I look for a density of 5.8 g/cm³, within 0.3 g/cm³, among 14 crystals that contain nickel. The calculations are done with PBEsol in VASP 6.6.1, one crystal at a time.

The following table gives the mean atomic mass of the candidates, which is known beforehand.

| candidate | structure | mean atomic mass (u) |
|---|---|---|
| MnFeNi | P3m1 | 56 |
| NiSe | NiAs type | 69 |
| NiBiO3 | P4mm | 63 |
| MnCo2NiB4 | Pm | 34 |
| Na2NiO2 | P2_1/m | 27 |
| NiCu4Ag3 | Pmm2 | 80 |
| NiRuWMo | Pmm2 | 110 |
| In3NiCu | P3m1 | 93 |
| Ti2NbNi2Si3 | Pm | 49 |
| VNi2PdGe2 | P4mm | 70 |
| NiW4 | Fmmm | 159 |
| Zr2HfNiSi4 | Pm | 66 |
| MnNi2Sb | P4/mmm | 74 |
| Ni6CuAu5 | Pmm2 | 117 |

Within crystals that contain nickel, earlier results point to a trend: the mean atomic mass and the density mostly increase together. I choose the next candidate with this in mind.

To begin, I calculate NiSe and obtain a density of 7.8 g/cm³. That is too high, so I turn to a crystal with a lower mean atomic mass: Ti2NbNi2Si3, at 49 u. It gives 5.9 g/cm³. That is within the tolerance, so this is the crystal I was looking for.